The mean nearest-neighbour distance of ZnGeN2 (R3m) depends on the pressure, and PBEsol runs in GPAW 26.7.0 are used to find where it reaches 1.880 Å, within 0.001 Å. The set of permitted settings is limited to 0, 3, 6 and 12 GPa.

The initial run is made at 12 GPa and gives 1.850 Å. 3 GPa is chosen next because the value is too low and pressure usually brings the atoms closer together. The calculation returns 1.872 Å. The linear estimate from the last two runs is about -0.3 GPa. The run at 0 GPa, the closest available setting, gives 1.880 Å. This value is close enough to the target, and the search stops here.

The following table records every run in the sequence in which it was carried out.

| pressure (GPa) | mean nearest-neighbour distance (Å) |
|---|---|
| 12 | 1.850 |
| 3 | 1.872 |
| 0 | 1.880 |